Using the unnamed code with PBEsol, I looked for the biaxial strain in the (001) plane at which the in-plane stress of CrCo2Pd3O6 (C2/m) came to 2.7 GPa, allowing a deviation of 0.5 GPa. I was limited to runs at -1.5, -0.75, +0.75 and +1.5 %, so no intermediate settings were tried.

The first run, at +1.5 %, gave 4.8 GPa. With the result too high, I used the fact that more stretching needs more tensile stress to pick the side of the next step. −0.75 % gave −2.6 GPa. Drawing a straight line through the last two results put the target at roughly +0.86 %, so I ran the closest available setting, +0.75 %. It gave 2.5 GPa. Since that was close enough to 2.7 GPa, no further runs were needed.